One at a time, 12 crystals that contain hafnium are calculated with PET-OMat-S in UPET until one has a formation energy of -0.82 eV/atom, within 0.05 eV/atom.

Each candidate has a known mean nearest-neighbour distance from earlier calculations. They are as follows.

| candidate | structure | mean nearest-neighbour distance (Å) |
|---|---|---|
| HfMoN2 | P3m1 | 2.233 |
| Hf5CuSn3 | P6_3/mcm | 2.813 |
| HfTa2WSi4 | Pm | 2.534 |
| Hf2CoCuSn2 | P3m1 | 2.650 |
| Zr2HfTiN4 | P4/mmm | 2.256 |
| HfTiNi2Sn2 | Pmn2_1 | 2.576 |
| Zr2Hf4C5N | Pm | 2.310 |
| ZrHfAlPd | F-43m | 2.894 |
| Zr5HfN8 | R-3m | 2.136 |
| HfSnS4 | I4_1/a | 2.494 |
| Hf2Ni | I4/mcm | 2.681 |
| ZrHf5CN5 | Cm | 2.254 |

Among crystals that contain hafnium, a larger mean nearest-neighbour distance has mostly gone with a higher formation energy in earlier results. The search uses this as a guide, within crystals that contain hafnium.

1. First candidate: Hf2CoCuSn2. It gives -0.36 eV/atom.
2. That is too high, so next comes a crystal with a smaller mean nearest-neighbour distance: HfSnS4, at 2.494 Å. It gives -0.83 eV/atom.

This crystal is the one sought. The search is complete after two runs.